The aim is to find, among 13 crystals that contain vanadium, one with a formation energy of −1.511 eV/atom, give or take 0.100 eV/atom. Candidates are calculated one by one with PBEsol in CP2K.

Earlier calculations already give the mean nearest-neighbour distance of each candidate:

```
candidate     structure  mean nearest-neighbour distance (Å)
VC            rock salt                                2.064
TiV2N3           I4/mmm                                2.018
HfVO4              R-3m                                2.064
V6GePb            P-6m2                                2.598
V3Sb2              R-3m                                2.640
VCoSn      half-Heusler                                2.504
V4GeSn3              Cm                                2.555
V3PtSi4              Pm                                2.433
HfVMo2N4           Pmm2                                2.114
Ba2VGaO6          Fm-3m                                2.103
TaNb2VO10            Cm                                1.859
YVNi2Sn2            R3m                                2.496
NbV2N3              P-6                                1.955
```

Among crystals that contain vanadium, a larger mean nearest-neighbour distance has mostly gone with a higher formation energy in earlier results. That is used here to pick candidates.

Candidate one is HfVMo2N4, and it gives −1.072 eV/atom. Too high, so the next pick has a smaller mean nearest-neighbour distance. That is TiV2N3, at 2.018 Å, and it comes out at −1.506 eV/atom. This is the crystal we were looking for, found after two runs.